Calculations with r2SCAN, carried out in VASP, are used to find the share of In replaced by Ga at which InN (wurtzite) has a Debye temperature of 389 K, to within 10 K. At settings other than 0, 25, 50, 75 and 100 %, no runs could be done.

Starting at 100 %, one obtains 630 K.
The first run was made at one end of the available range of settings, and its value was too high. Only settings on one side therefore remain, and the next run, at 75 %, gives 545 K.
A linear estimate from the last two results places the target near 29 %. The run is made at 25 %, the closest available setting, and yields 425 K.
A straight line through the last two runs reaches the target at about 10 %. The nearest available setting is 0 %, which gives 384 K.
This result is close enough to the target of 389 K, so the search stops here, after four runs in total.